## Matching a given minimum direct gap among crystals that contain zirconium

This section searches 10 crystals that contain zirconium for one whose minimum direct gap is 0.66 eV, within 0.03 eV. Each candidate is calculated separately with PBE in FLEUR MaX-R8.1. The structures used here had been relaxed previously with a separate method, PBE+D3(BJ). The mean atomic mass of each candidate is already known and is listed below.

```
candidate   structure  mean atomic mass (u)
ZrSnSeS3         P3m1                    64
ZrSnSe3S         P3m1                    80
ZrS2        CdI2 type                    52
ZrHf3Se2S6         Pm                    81
ZrSeS            P3m1                    67
ZrS2           P6_3mc                    52
ZrPtS4           P2/m                    69
ZrSnO4          P-3m1                    46
ZrHf2TiS8        P2/m                    63
Zr3SeS5          P3m1                    57
```

In selecting candidates, use was made of the observation that crystals that contain zirconium with a higher mean atomic mass mostly have a smaller minimum direct gap, according to earlier results. Starting with ZrS2 (P6_3mc), the calculated value is 1.44 eV. Since the result is too high, ZrPtS4 is chosen next for its higher mean atomic mass of 69 u. Its calculated value is 0.82 eV. To lower the result, a candidate with a higher mean atomic mass is selected: ZrSnSe3S (80 u), giving 0.88 eV. The calculation for ZrSnSe3S moved the result away from the target, in contradiction to the rule of thumb. The mean atomic mass alone does not decide the outcome, and further candidates are calculated. To lower the result, a candidate with a higher mean atomic mass is selected: ZrHf3Se2S6 (81 u), giving 0.65 eV. Its value lies within the tolerance, and it is thus the crystal sought.